### What strain along [001] under uniaxial stress gives TiSnS4 (I-4) the wanted transverse strain

I search for the strain along [001] under uniaxial stress that gives TiSnS4 (I-4) a transverse strain of 1.75 % (tolerance 0.20 %), calculating with LDA in the unnamed plane-wave code. My calculations are restricted to -3, -1.5, +1.5 and +3 %, so the answer has to come from those runs.

Run 1, at −1.5 %, gives 0.80 %.

The value so far is too low. Since a crystal that is stretched in one direction usually shrinks across it, I moved to −3 %, which gives 1.64 %. The result matches the target of 1.75 % closely enough, so I end the search.